Selection of a crystal by mean nearest-neighbour distance from crystals that contain cadmium

This search looked for a crystal among 11 crystals that contain cadmium whose mean nearest-neighbour distance came to 2.8384 Å within 0.0200 Å, calculating each candidate in turn with PET-OMat-S in UPET.

Each candidate was listed with its mean atomic mass, which was known beforehand.

| candidate | mean atomic mass (u) |
|---|---|
| CdCu2Pb (Heusler) | 112 |
| Na2Cd2TeC (Pmm2) | 68 |
| Cd2PbSe2S (Imm2) | 104 |
| Ca2MgCdI2N2 (Cmm2) | 62 |
| Be5CdTe6 (P31m) | 77 |
| MgCdSe2 (Aem2) | 74 |
| Mg2BeCd2HgTe6 (Pm) | 104 |
| ZnCdF4 (Cmmm) | 42 |
| MgCd2Te3 (Imm2) | 105 |
| Zn2CdTe3 (P6_3mc) | 104 |
| Lu2CdSe4 (spinel) | 111 |

The choice of candidates followed earlier results for crystals that contain cadmium, in which a higher mean atomic mass mostly came with a larger mean nearest-neighbour distance. Calculation began with ZnCdF4, whose mean nearest-neighbour distance came out at 2.0980 Å. The value lay below the target. CdCu2Pb, with a higher mean atomic mass of 112 u, was calculated next and gave 2.8940 Å. The linear estimate from the last two results pointed to a mean atomic mass of about 107 u, and MgCd2Te3, whose mean atomic mass was 105 u, came closest of the remaining crystals. It gave 2.8359 Å. The result matched the target of 2.8384 Å within the tolerance, so this crystal was the one sought.